We looked among 16 films that contain bismuth for one whose minimum direct gap came to 1.379 eV, within 0.100 eV, calculating one candidate after another with PBEsol in the unnamed plane-wave code.

Earlier calculations had already given the mean nearest-neighbour distance of each candidate, as listed below.

| candidate | crystal structure | film | mean nearest-neighbour distance (Å) |
|---|---|---|---|
| Ga4CdBi4S(010) | R3m | 8.9 Å | 2.619 |
| CaZnBiF(100) | P4/nmm | 4.2 Å | 2.408 |
| LaBiO4(001) | – | 10 Å, O at the surface | 2.135 |
| Bi2SeO6(110) | Ccce | 5.3 Å | 1.874 |
| InBiS2(010) | P2_1/m | 11.1 Å | 2.575 |
| LaBiTeO2(100) | I4mm | 8.1 Å | 2.387 |
| Sr2Ca2Bi2O(100) | Imm2 | 4.8 Å | 2.675 |
| Cd2Ge2BiAs3(110) | – | 8 Å, Bi at the surface | 2.503 |
| SrBi2O6(11-20) | P-31m | 8.4 Å | 2.107 |
| NbBiO4(110) | Cmc2_1 | 3.8 Å | 1.952 |
| SrAgBiSe3(010) | P2_1/m | 8.4 Å | 2.710 |
| La5Bi5Se2O18(001) | – | 10 Å, Se at the surface | 2.177 |
| CdBiBrO2(010) | P2_1/m | 4.2 Å | 2.205 |
| BiVO4(101) | I4_1/a | 4.7 Å | 1.777 |
| Li9Bi2Sb(001) | Immm | 7.0 Å | 2.725 |
| LaNiBi(110) | half-Heusler | 4.7 Å | 2.498 |

This rule held for films that contain bismuth in earlier results: those with a larger mean nearest-neighbour distance mostly had a smaller minimum direct gap. It shaped the order of the search.

The search began with Cd2Ge2BiAs3(110), which gave 0.642 eV.

The value was too low, pointing to a smaller mean nearest-neighbour distance. The next candidate, LaBiTeO2(100) with 2.387 Å, gave 1.374 eV.

The match was close enough to 1.379 eV, and the search among the crystals ended with this one.